To find the biaxial strain in the (010) plane that brings the band gap of Al2GaN3 (Cm) to 3.17 eV within 0.02 eV, a series of LDA calculations was run in CP2K 2026.2. The crystal structures had previously been relaxed with PBEsol. Calculations are, however, available only at -1.5, -0.75, 0, +0.75 and +1.5 %, so the answer must be drawn from these settings alone.

A first calculation at 0 % produces 3.40 eV. The value exceeds the target. Since one run alone does not reveal the direction of change, a further calculation is performed at +1.5 %, yielding 3.17 eV. As this is within the tolerance of the target, the search is complete, having required two runs in all.